**Search among crystals that contain rhenium for a target volume per atom**

Among 11 crystals that contain rhenium, a crystal with a volume per atom of 17.610 Å³, to within 0.300 Å³, was sought. Candidates were calculated one after another with rev-vdW-DF2, using Quantum ESPRESSO 7.5.

Values of the mean atomic mass, already known for every candidate, are given in the table below.

```
candidate   structure  mean atomic mass (u)
ReSnSe4         P-6m2                   103
ReTe2        P6_3/mmc                   147
V2ReWS8          Pmm2                    61
ReWMo2S8         Pmm2                    68
ReWS4            C2/m                    83
ReTe2             R3m                   147
ReSeS          P6_3mc                    99
ReTeS          P6_3mc                   115
Re2W2Se7S        P3m1                   110
NbReSe2S2       P-6m2                    84
TiReMo2Te8      P-6m2                   121
```

The choice of candidates was guided by earlier results for crystals that contain rhenium, in which the volume per atom was mostly larger where the mean atomic mass was higher.

The first candidate was ReSeS, whose volume per atom came out as 18.513 Å³.

Being too high, the result led to the choice of NbReSe2S2, a crystal with a lower mean atomic mass of 84 u, which yielded 19.874 Å³.

The outcome for NbReSe2S2 did not follow the rule of thumb, showing that the mean atomic mass was only a partial guide, and the search continued. To lower the result, a candidate with a lower mean atomic mass was selected, namely ReWMo2S8 (68 u). It gave 17.840 Å³.

The crystal was therefore the one sought, and the search concluded.